Calculations with PBE in VASP 6.6.1 are used to find the strain along the line at right angles to a shortest lattice vector under uniaxial stress at which MoSeS (single layer) has a band gap of 1.44 eV, within 0.01 eV. Runs are restricted to -1.5, -0.75, 0, +0.75 and +1.5 %.

The initial calculation is performed at 0 % and yields 1.56 eV.

A second run at −0.75 % is needed, because the first value is too high and one run gives no direction. It yields 1.60 eV.

The last two runs, joined by a straight line, point to about +2.25 %. The nearest setting that can be used is +1.5 %, where 1.44 eV is found.

The target of 1.44 eV is thereby met within the tolerance. No further runs are needed.